At which strain along [001] under uniaxial stress does MnFePt2 (I-4m2) attain a Fermi velocity of 2.870 ×10⁵ m/s within 0.006 ×10⁵ m/s? I address this question with LDA (VWN) in FLEUR MaX-R8.1. Before these calculations, I relaxed the crystal structures with a different method, PBE. The settings available to me were -1.5, -1, -0.5 and 0 %, and I have no results in between.

My first run, at 0 %, gives 2.912 ×10⁵ m/s. My first result, obtained at one limit of the settings, exceeded the target. With only one direction left to explore, I ran −1 % next and obtained 2.832 ×10⁵ m/s.

Following a straight line through the last two runs, the target should lie near −0.52 %. The nearest available setting, −0.5 %, gives 2.873 ×10⁵ m/s. This is close enough to 2.870 ×10⁵ m/s to meet the tolerance, and I stopped there.